## Adjusting strain along [100] under uniaxial stress to reach a chosen volume per atom in Ba2NbGaO6 (P4/mmm)

This workflow looks for the strain along [100] under uniaxial stress that brings the volume per atom of Ba2NbGaO6 (P4/mmm) to 13.16 Å³, allowing a deviation of 0.01 Å³, and answers the question with r2SCAN calculations in the unnamed code. The available settings are -2.4, -1.6, -0.8 and 0 %, and runs at any other setting are not possible.

The search begins at 0 %, where the calculation gives 13.28 Å³. It is known that stretching a crystal usually gives it more volume. With the value so far too high, the workflow continues on the side this indicates and calculates −0.8 %, which yields 13.24 Å³. From the last two points, a linear estimate places the target at roughly −2.40 %. The run at −2.4 %, the closest setting on offer, returns 13.16 Å³. With this, the target of 13.16 Å³ is met within the tolerance, and no further runs are needed.

Taken together, the runs described in this section are summarised below in the order in which they were made.

```
strain (%)	volume per atom (Å³)
0	13.28
-0.8	13.24
-2.4	13.16
```